I look for a maximum zone-centre phonon frequency without LO shift of 620 cm⁻¹, within 30 cm⁻¹, among 14 crystals that contain lanthanum. The calculations are done with SevenNet-0 in SevenNet 0.13.0, one crystal at a time.

The table below lists the mean atomic mass of each candidate, which is already known.

```
candidate,structure,mean atomic mass (u)
KLaHf2O6,Amm2,63
LaTaSn2O6,R-3,65
LaAgTe2,R-3m,125
LaTaO4,Pmn2_1,64
KLaCd2O4,P4/mmm,58
La2Ti3AuSi4,P-4m2,73
LaScGa2O6,P4/mmm,42
LaGdAs2O8,I-4m2,48
LaIn,CsCl type,127
LaLu3S4,Pm-3m,99
LaDyAl2O6,R32,45
La2AgSi3Ge3,Amm2,76
LaYAl2O6,Imm2,38
La2ScFeO6,P-6m2,47
```

For crystals that contain lanthanum, I know from earlier results that the maximum zone-centre phonon frequency without LO shift mostly falls as the mean atomic mass rises. Where I need a lower maximum zone-centre phonon frequency without LO shift, I pick a candidate whose mean atomic mass is higher.

1. To begin, I calculate LaGdAs2O8 and obtain a maximum zone-centre phonon frequency without LO shift of 819 cm⁻¹.
2. Since the value lies above the target, I choose a crystal with a higher mean atomic mass. This is La2Ti3AuSi4 (73 u), which gives 354 cm⁻¹.
3. A linear estimate from the last two runs gives a mean atomic mass of about 59 u. The closest candidate still available is KLaCd2O4, at 58 u, and it comes out at 474 cm⁻¹.

This is where the search ends without a match. The rule and the results both point to a mean atomic mass between 48 u and 58 u, and no untried candidate has one there. The nearest result belongs to KLaCd2O4, at 474 cm⁻¹.